### Sn (I4_1/amd): lattice parameter a against share of Sn replaced by Pb

The task is to find the share of Sn replaced by Pb for which the lattice parameter a of Sn (I4_1/amd) equals 5.93 Å, allowing 0.02 Å. Runs are done with PBEsol+SOC in VASP. The available settings are 0, 25, 50, 75 and 100 %. No runs are possible between or beyond them.

Starting at 50 % gives 6.04 Å.

Result above target, direction not yet known. A further run at 25 % gives 5.93 Å. Inside the tolerance, so search finished. Total: two runs.